For Pb4Te2SeS (Pmm2), which biaxial strain in the (010) plane brings the minimum direct gap to 0.494 eV, within 0.004 eV? We calculate it with PBE, using VASP. The settings we can actually compute are -1.6, -0.8, 0, +0.8 and +1.6 %, and no others.

We start at 0 % and get 0.446 eV. Too low, and with a single point the direction is unclear. A second run at -0.8 % gives 0.405 eV.

From the last two runs, a straight line gives about +0.94 %. Closest available is +0.8 %, which gives 0.484 eV. Good direction, not there yet. Going further to +1.6 % gives 0.494 eV. That is within the tolerance, so the search stops here.

The following table puts the runs described above side by side, in the sequence they were made.

\begin{tabular}{lr}
\hline
strain (\%) & minimum direct gap (eV) \\
\hline
0 & 0.446 \\
-0.8 & 0.405 \\
0.8 & 0.484 \\
1.6 & 0.494 \\
\hline
\end{tabular}